### Finding the shear strain between [1-100] and [11-20] at which AlGa3P4 (R3m) reaches a target band gap

The question addressed here is the shear strain between [1-100] and [11-20] needed for the band gap of AlGa3P4 (R3m) to reach 1.10 eV within 0.03 eV. It is answered by PBEsol calculations run in ABINIT 10.8.3. Calculations are available only at 0, +2.25, +4.5 and +6.75 %.

Beginning at +6.75 %, the calculation returns 0.89 eV. A value that is too low at the extreme setting of the range leaves only one direction open. The search continued with +4.5 % and obtained 1.11 eV. The result is close enough to 1.10 eV to lie within the tolerance, so the search stops here.